Using the unnamed code with r2SCAN+D3(BJ)-ATM, we search for the biaxial strain in the (0001) plane that brings the mean nearest-neighbour distance of NaMoSO (R3m) to 2.2795 Å within 0.0010 Å. The accessible settings are restricted to -1, 0, +1 and +2 %.

The first run, at 0 %, gives 2.2733 Å. The value obtained so far is too low. It is known that stretching a crystal usually moves its atoms apart, so the search moves to +2 % and obtains 2.2869 Å. Drawing a straight line through the last two results points to about +0.9 %. The run at +1 %, closest to this, gives 2.2800 Å. No further adjustment is required, as this result meets the tolerance.

For reference, each run is listed below in order of execution.

| strain (%) | mean nearest-neighbour distance (Å) |
|---|---|
| 0 | 2.2733 |
| 2 | 2.2869 |
| 1 | 2.2800 |